# Adjusting pressure to reach a chosen density in H2C3S2 (P2_1/c)

The density of H2C3S2 (P2_1/c) should come to 2.044 g/cm³ (tolerance 0.020 g/cm³). The pressure is varied, and each setting is calculated with r2SCAN+D3(BJ)-ATM in the unnamed plane-wave code. The available settings are 0, 1.5, 3, 4.5 and 6 GPa, and no others can be run.

Run 1, at 0 GPa, yields 1.766 g/cm³.
Current value too low. As pressure raises the density, 1.5 GPa is the setting to try now. It gives 1.936 g/cm³.
Drawing a straight line through the two latest results points to roughly 2.5 GPa. At 3 GPa, the nearest setting, the value is 2.049 g/cm³.
Close enough to 2.044 g/cm³. Stopped after three runs.